A crystal with a target electronic permittivity among crystals of space group Immm

I looked for a crystal among 11 crystals of space group Immm with an electronic permittivity of 2.4 within 0.3, calculating one candidate at a time with PBEsol in VASP.

Below is the band gap of each candidate, taken from earlier calculations.

| candidate | band gap (eV) |
|---|---|
| Hf3SnO8 | 2.657 |
| Al2InN3 | 2.477 |
| ScIn2N3 | 0.828 |
| Si2GeSnO8 | 2.449 |
| Hf3GeO8 | 2.236 |
| MgZn3F8 | 3.938 |
| Li3BrCl2 | 5.402 |
| Li2AgCl3 | 2.501 |
| Sc2InN3 | 1.068 |
| Mg5Se4S | 1.778 |
| Hf3SiO8 | 2.683 |

For crystals of space group Immm, earlier results show a lower electronic permittivity mostly in those with a larger band gap. The search follows this.

I started with Al2InN3. Its electronic permittivity comes out as 6.5. Since the value is too high, the next choice is MgZn3F8, whose band gap is larger at 3.938 eV. The result is 2.4. This is the crystal I was looking for, so the search ends here.